The biaxial strain in the (010) plane at which La2TiO5 (Pnma) reaches a set band gap

At which biaxial strain in the (010) plane does the band gap of La2TiO5 (Pnma) come to 3.91 eV, within 0.01 eV? The search answers this with r2SCAN calculations in VASP. Calculations are available only at -2, -1, 0, +1 and +2 %.

Run 1 is at 0 % and gives 3.84 eV. This is below the target. A second point is needed to see the trend. At −2 % the value is 3.92 eV. The target of 3.91 eV is reached within the tolerance. The search ends after two runs. The runs interpolate to about −1.75 % for a value of exactly 3.91 eV.